One candidate at a time, GLLB-SC runs in GPAW 26.7.0 look for a crystal among 16 crystals of space group P4_2/mnm with a minimum direct gap of 1.116 eV, within 0.200 eV. Structures come from an earlier relaxation with r2SCAN. Below, the mean atomic mass of each candidate, known in advance.

```
candidate  mean atomic mass (u)
In3Ru                    111.38
Ga3Ru                     77.56
AlAs                      50.95
ZnS                       48.72
MgTe                      75.95
MgO                       20.15
ZnO                       40.69
BeS                       20.54
BeO                       12.51
GaN                       41.87
AlP                       28.98
CdO                       64.20
AlSb                      74.37
Ga3Os                     99.85
AlN                       20.49
BeSe                      43.99
```

Since a higher mean atomic mass has mostly meant a smaller minimum direct gap for crystals of space group P4_2/mnm in earlier results, the next candidate is picked by its mean atomic mass. First candidate: AlSb, with a minimum direct gap of 1.748 eV. To come down, the next choice is Ga3Ru, whose mean atomic mass of 77.56 u is higher. It gives 1.031 eV. The result meets the target of 1.116 eV, which ends the search with this crystal.